Search over share of Al replaced by Ge for a set lattice parameter c of Al2CS (R3m)

Al2CS (R3m): which share of Al replaced by Ge gives a lattice parameter c of 18.3592 Å, to within 0.0200 Å? Calculations with PBE in VASP 6.6.1 should answer this. Calculations are limited to the settings 0, 7.14, 12.5 and 25 %.

Starting at 12.5 % gives 18.4069 Å. Since the value is too high and one run cannot show the trend, a run at 25 % follows. It gives 19.6431 Å. Reversed direction after a step the wrong way. The run at 0 % gives 18.2321 Å. Target bracketed by 0 % and 12.5 %. Run at 7.14 % in between gives 18.3292 Å. Between 7.14 % and 12.5 % there is no further setting, and the target of 18.3592 Å sits between them. Neither result is within tolerance. Nearest: 7.14 %, giving 18.3292 Å. Interpolating linearly gives about 9.2 %.

The runs, tabulated in the order they were performed:

| share replaced (%) | c (Å) |
|---|---|
| 12.5 | 18.4069 |
| 25 | 19.6431 |
| 0 | 18.2321 |
| 7.14 | 18.3292 |